Target: a mean nearest-neighbour distance of 2.822 Å for TiSnTe4 (P-3m1), within 0.003 Å. Setting to vary: pressure. Each value is calculated with r2SCAN+rVV10 in VASP 6.6.1. Runs are possible only at 0, 1.5, 3, 4.5 and 6 GPa.

The search begins at 0 GPa, where the value is 2.863 Å. The value so far is too high. Since pressure usually brings the atoms closer together, the next setting is 3 GPa. It gives 2.835 Å.

The last two runs define a straight line. It meets the target at roughly 4.4 GPa. At 4.5 GPa, the nearest setting, we get 2.822 Å. The result lies within the tolerance, so the search is over.